The task is to find, among 12 crystals that contain oxygen, a crystal whose Young's modulus is 128.43 GPa to within 7.00 GPa. The Young's modulus is computed with r2SCAN+rVV10 in the unnamed code, one crystal after another. Earlier calculations give the volume per atom of each candidate, as listed in the table below.

```json
[
  {"candidate": "MgZnSn2O6", "structure": "R3", "volume per atom (Å³)": 11.246},
  {"candidate": "SiPbO3", "structure": "Cmcm", "volume per atom (Å³)": 11.024},
  {"candidate": "Be3CdO4", "structure": "I-42m", "volume per atom (Å³)": 8.666},
  {"candidate": "Y2Si2O7", "structure": "P2_1/m", "volume per atom (Å³)": 12.718},
  {"candidate": "Ca4Sb2O", "structure": "I4/mmm", "volume per atom (Å³)": 25.229},
  {"candidate": "MgBe3O4", "structure": "I-42m", "volume per atom (Å³)": 7.889},
  {"candidate": "Pt2SeSO2", "structure": "Pm", "volume per atom (Å³)": 14.632},
  {"candidate": "BaHgO2", "structure": "R-3m", "volume per atom (Å³)": 23.378},
  {"candidate": "MgHfAl2O6", "structure": "P4/mmm", "volume per atom (Å³)": 9.386},
  {"candidate": "PbTiO3", "structure": "cubic perovskite", "volume per atom (Å³)": 12.084},
  {"candidate": "Ca4As2O", "structure": "I4/mmm", "volume per atom (Å³)": 22.364},
  {"candidate": "SnPbO3", "structure": "Cmcm", "volume per atom (Å³)": 13.856}
]
```

Earlier results for crystals that contain oxygen show that those with a larger volume per atom mostly have a lower Young's modulus. We use this to decide which candidate to try next.

For BaHgO2, the first crystal we calculate, the Young's modulus is 25.15 GPa. As the value falls short of the target, the next candidate is chosen with a smaller volume per atom. This is Pt2SeSO2 (14.632 Å³), which yields 128.58 GPa. The search ends here, since this is the crystal we wanted.